The strain along [001] under uniaxial stress at which Cu2AuAsSe3S (Cm) reaches a chosen uniaxial stress

At which strain along [001] under uniaxial stress does the uniaxial stress of Cu2AuAsSe3S (Cm) reach -0.390 GPa, within 0.050 GPa? To answer this I ran calculations with PBE in VASP. Please keep in mind that the runs are restricted to -3, -1.5, +1.5 and +3 %.

A first run at -3 % gave a value of -0.558 GPa. With the result too low, I relied on the fact that more stretching needs more tensile stress. That points towards -1.5 %, which gave -0.292 GPa. The search ends without a suitable setting. Between the neighbouring settings -3 % and -1.5 %, the results enclose -0.390 GPa, yet both fall outside the tolerance. The nearest is -1.5 %, at -0.292 GPa, and linear interpolation places the target at roughly -2.1 %.